# Screening films that contain tin for a target minimum direct gap

In this protocol the minimum direct gap of 11 films that contain tin is calculated one crystal after the other with r2SCAN in VASP until one of them reaches 1.348 eV within 0.060 eV.

Values of the mean nearest-neighbour distance from earlier calculations are available for all candidates and are listed below.

```
candidate          crystal structure   film  mean nearest-neighbour distance (Å)
CdSnP2(110)                    I-42d  8.3 Å                                 2.50
Sn4PbSe5(100)                 I4/mmm  4.2 Å                                 2.77
SnTe(110)                  rock salt  4.5 Å                                 2.96
SnPb4Se3S2(11-20)               R-3m  8.5 Å                                 2.76
Sn3TeSe2(11-20)                P-3m1  8.7 Å                                 2.80
HfSnO4(100)                     Cmmm  6.8 Å                                 2.00
ZnSnAs2(110)                   I-42d  8.3 Å                                 2.48
SnSiO4(100)                  P-42_1m  6.8 Å                                 1.74
Sn3TeSeS(11-20)                 P3m1  6.4 Å                                 2.67
SnPbTe2(110)                  P4/mmm  6.4 Å                                 2.95
GeSn2Te2Se(11-20)               P3m1  4.3 Å                                 2.76
```

In earlier results for films that contain tin, those with a larger mean nearest-neighbour distance have mostly shown a smaller minimum direct gap, and the selection of candidates relies on this.

As the first candidate we take SnPbTe2(110). Its minimum direct gap comes out at 1.028 eV.

The result is below the target, so we continue with GeSn2Te2Se(11-20), a candidate with a smaller mean nearest-neighbour distance (2.76 Å), and obtain 1.351 eV.

With this value inside the tolerance, the crystal sought has been found, and the search ends after two runs.